The aim is a density of 6.072 g/cm³ (tolerance 0.005 g/cm³) for Sr2CuTeO6 (I4/m), to be reached by adjusting the biaxial strain in the (001) plane. All runs are carried out with VASP at the r2SCAN level. Only the settings 0, +0.8, +1.6 and +2.4 % can be used for runs.

The initial run is carried out at 0 % and gives 6.108 g/cm³. A value that is too high has been obtained up to this point. Given that stretching a crystal usually lowers its density, the next run is made at +0.8 %. The result is 6.072 g/cm³. The target of 6.072 g/cm³ is thus reached within the tolerance, and the search ends here.